Finding the share of W replaced by V that sets the distance to the site's neighbours of WS2 (R3m)

For WS2 (R3m), the share of W replaced by V is changed until the distance to the site's neighbours is 2.3660 Å, within 0.0004 Å. All runs are done with GFN1-xTB in tblite. Only the values 0, 8.33, 14.29 and 25 % can be sampled in the calculations.

We start at 8.33 %. The result is 2.3668 Å. This is too high. One run does not show which way to go, so a second run is made at 14.29 %. It gives 2.3659 Å. This result lies close enough to the target of 2.3660 Å. The search stops after two runs. Interpolation between the runs gives about 13.63 % for a value of exactly 2.3660 Å.